This section locates, by PBE calculations in VASP, the strain along [110] under uniaxial stress for which the transverse strain of CsHgCl3 (cubic perovskite) equals 0.29 % within 0.05 %. Calculations are available only at -1.5, -0.75, +0.75 and +1.5 %.

We begin at -1.5 %, which gives 0.53 %. The value so far is too high. Since a crystal that is stretched in one direction usually shrinks across it, the next run used -0.75 %, which gave 0.26 %. This result lies within the tolerance, which ends the search after two runs. Interpolation between the runs places the exact value of 0.29 % at about -0.833 %.